# Finding the biaxial strain in the (11-20) plane that gives In2SbAs (R3m) the wanted strain normal to the plane

We want to find the biaxial strain in the (11-20) plane at which In2SbAs (R3m) has a strain normal to the plane of -1.059 %, within 0.100 %. The runs are done with PET-OMat-S in UPET. Keep in mind that calculations are available only at -1.6, -0.8, +0.8 and +1.6 %, so the answer has to be one of these settings.

A first run at -1.6 % gives 1.202 %. So far the result is too high. Recall that a crystal that is stretched in a plane usually gets thinner across it. Following that, we try +0.8 % next and obtain -0.550 %. A straight line through the last two runs reaches the target at about +1.50 %. The nearest available setting is +1.6 %, which gives -1.115 %. At +1.6 % we obtain -1.115 %, which is close enough to -1.059 %. The search took three runs.